Calculations with LDA in ABINIT are used to find the strain along [1-100] under uniaxial stress for which BN (P6_3/mmc) attains a band gap of 3.79 eV, to within 0.01 eV. The crystal structures had previously been relaxed with r2SCAN+rVV10. The settings considered here are restricted to 0, +1.2, +2.4 and +3.6 %.

At +2.4 %, a value of 3.86 eV is obtained. As the value lies above the target and one run alone does not indicate the trend, +3.6 % is tried next, giving 3.79 eV. The result is therefore sufficiently close to the target of 3.79 eV, and no further runs were needed.